Target: a Poisson's ratio of 0.2520 (tolerance 0.0020) for BaSnO3 (cubic perovskite), adjusted through the pressure. Method: PBE, VASP. Within this data set, the setting takes the values 0, 5, 10 and 20 GPa only.

The search starts at 0 GPa, with a result of 0.2312. An end setting was used first and its value is too low. Only one side is left to search, and 5 GPa comes next, with 0.2474. Moving on in the same direction to 20 GPa gives 0.2762. Since the results at 5 GPa and 20 GPa bracket the target, 10 GPa was chosen next. It gives 0.2591. The search ends without a setting within the tolerance. The target of 0.2520 falls between the results at 5 GPa and 10 GPa, which are neighbours. Of these, 5 GPa comes closest with 0.2474. A linear estimate puts the target at about 7.0 GPa.

The following table lists all runs in chronological order.

\begin{tabular}{lr}
\hline
pressure (GPa) & Poisson's ratio \\
\hline
0 & 0.2312 \\
5 & 0.2474 \\
20 & 0.2762 \\
10 & 0.2591 \\
\hline
\end{tabular}